### Choosing one of the crystals that contain titanium by its density of states near the Fermi level

My aim was to find a crystal among 12 crystals that contain titanium with a density of states near the Fermi level of 0.713 states/eV per atom, allowing a deviation of 0.040 states/eV per atom. Each candidate was calculated separately with LAK in VASP.

I started from earlier calculations of the mean nearest-neighbour distance, which I collected for all candidates in this table:

```
candidate          structure  mean nearest-neighbour distance (Å)
Hf2Ti3C2N3            I4/mmm                                2.145
TiBiO3      cubic perovskite                                2.159
TiAu                  P4/nmm                                2.752
HfTiN2                P4/mmm                                2.214
HfTiB4                P6/mmm                                2.012
Ti3Sb                  Pm-3n                                2.708
Sr2Ti2O5              P4/mmm                                2.147
Ti2RuMo              Heusler                                2.730
TiMo                    Cmmm                                2.712
TiNbCl6                Fm-3m                                2.415
ZrTiWSi6                  P2                                2.556
TiMo2            cubic Laves                                2.800
```

Earlier results for crystals that contain titanium show that those with a larger mean nearest-neighbour distance mostly have a higher density of states near the Fermi level. I used this to guide my choice.

For HfTiB4, the first candidate, I got a density of states near the Fermi level of 0.118 states/eV per atom.

To bring the result up, I went to TiNbCl6, which has a larger mean nearest-neighbour distance (2.415 Å). Its result was 0.730 states/eV per atom.

I took this crystal as the answer, having made two runs.